## Which of the crystals that contain vanadium has the wanted mean nearest-neighbour distance

Which of 12 crystals that contain vanadium has a mean nearest-neighbour distance of 1.7999 Å, within 0.0300 Å? The mean nearest-neighbour distance is calculated with MACE-MPA-0 in MACE, one candidate at a time. The following table gives the mean atomic mass, known in advance, for all candidates:

```
candidate          mean atomic mass (u)
Hf2NbVO8 (C222)                    52.4
VS (NiAs type)                     41.5
VCoS4 (Cmmm)                       39.7
VAs (Pnma)                         62.9
HfVO4 (I-4m2)                      48.9
TaVO5 (Pmm2)                       44.6
VCuSeS (Pmm2)                      56.4
VFeNi3Pd3 (P-4m2)                  75.3
VWO5 (I4mm)                        45.0
TiNbVMoSi4 (Pmm2)                  50.0
VPt3 (Cu3Au type)                 159.0
TaNbV2O10 (Pm)                     38.3
```

Among crystals that contain vanadium, those with a higher mean atomic mass mostly have a larger mean nearest-neighbour distance. We use this trend to choose the next candidate. The search begins with VWO5. The result is 1.8675 Å. Too high. Next comes TaNbV2O10, whose mean atomic mass is lower at 38.3 u. Its result is 1.8112 Å. This is within the tolerance. The search is complete.